# Biaxial strain in the (0001) plane required for a target minimum direct gap of MgWN2 (P6_3/mmc)

Target: a minimum direct gap of 2.150 eV for MgWN2 (P6_3/mmc), within 0.009 eV, set by biaxial strain in the (0001) plane. Runs use MN12-L in VASP. Before these calculations, each structure was relaxed with HSE06. The accessible settings are limited to -1, 0, +1 and +2 %.

Starting at 0 % gives 2.078 eV.

Since the result is too low and the direction is not yet known, a second run at +2 % follows, giving 1.965 eV.

A linear estimate from the last two runs puts the target near -1.3 %. The closest setting available is -1 %, which gives 2.155 eV.

This meets the target within the tolerance, and no further runs are needed.